### Matching the minimum direct gap to a target across crystals of two elements

Task: among 13 crystals of two elements, find one with a minimum direct gap of 0.83 eV ± 0.20 eV. Each candidate is calculated separately with PBEsol in GPAW 26.7.0. Geometries come from an earlier relaxation with r2SCAN.

The mean atomic mass of each candidate, known beforehand, is listed below.

```
candidate             mean atomic mass (u)
TiO2 (rutile)                        26.62
BeF2 (P3_121)                        15.67
InP (wurtzite)                       72.90
SiO2 (rutile)                        20.03
SiO2 (I-42d)                         20.03
K3P (P6_3/mmc)                       37.07
AlN (zinc blende)                    20.49
Na2Te (antifluorite)                 57.86
ZnS (P6_3mc)                         48.72
WO3 (P-42_1m)                        57.96
ZrO2 (Pbca)                          41.07
SiGe (P-6m2)                         50.36
SiO2 (Fd-3m)                         20.03
```

Guide for the choice: in earlier results for crystals of two elements, the minimum direct gap was mostly smaller where the mean atomic mass was higher.

Starting with ZrO2, the minimum direct gap comes out at 3.54 eV. Above the target. Next is WO3, whose mean atomic mass is higher at 57.96 u, with a result of 1.14 eV. The result is above the target. We move to a higher mean atomic mass and take InP (72.90 u), which gives 0.57 eV. The search stops here. To reach the target of 0.83 eV, the crystal should have a mean atomic mass between 57.96 u and 72.90 u. No untried candidate lies in this window. The nearest value came from InP: 0.57 eV.